This search aims to identify, among 9 films that contain phosphorus, one whose ionisation energy equals 5.890 eV within 0.020 eV. The ionisation energy of each candidate is computed individually with PBE in GPAW. Prior to these calculations, the structures had been relaxed with PBEsol.

Values of the band gap from earlier calculations are available for all candidates and are collected below.

| candidate | crystal structure | film | band gap (eV) |
|---|---|---|---|
| ZnSnP2(110) | I-42d | 7.9 Å | 0.705 |
| AlGa2AsP2(010) | Cm | 7.8 Å | 1.182 |
| RbTiPBr2(11-20) | P-6m2 | 8.4 Å | 0.151 |
| Al2GaP3(11-20) | P3m1 | 3.9 Å | 2.114 |
| Cd2PI(11-20) | P3m1 | 10.9 Å | 1.001 |
| AlGa2SbP2(11-20) | P3m1 | 8.0 Å | 0.905 |
| ScInPN(11-20) | R3m | 7.5 Å | 1.315 |
| In4SbAsP2(010) | Cm | 6.4 Å | 0.432 |
| Ga2AsP(11-20) | P3m1 | 7.8 Å | 1.567 |

Among films that contain phosphorus, earlier results indicate that a larger band gap mostly goes with a higher ionisation energy. The search uses this as a guide.

The first calculation concerns RbTiPBr2(11-20). Its ionisation energy comes out at 4.150 eV. As the value is too low, a candidate with a larger band gap is selected, namely Al2GaP3(11-20), with 2.114 eV. Its result is 5.893 eV. This satisfies the tolerance, so the crystal is the one sought. The search required two runs in total.